## Search over biaxial strain in the (100) plane for the mean nearest-neighbour distance of Ti2CN (Pmm2)

For Ti2CN (Pmm2), the biaxial strain in the (100) plane giving a mean nearest-neighbour distance of 2.16 Å, within 0.01 Å, was sought. The runs used GFN1-xTB in tblite. Runs were available for -1.2, 0, +1.2 and +2.4 %, and only for these.

The first run, at +2.4 %, gave 2.20 Å. +1.2 % was run next and gave 2.19 Å. It lay on the side indicated by physics, since stretching a crystal usually moves its atoms apart and the value so far had been too high. The last step went the right way but not far enough, so −1.2 %, further on, was run next. It gave 2.16 Å. The result lay within the tolerance of the target, so no further runs were made.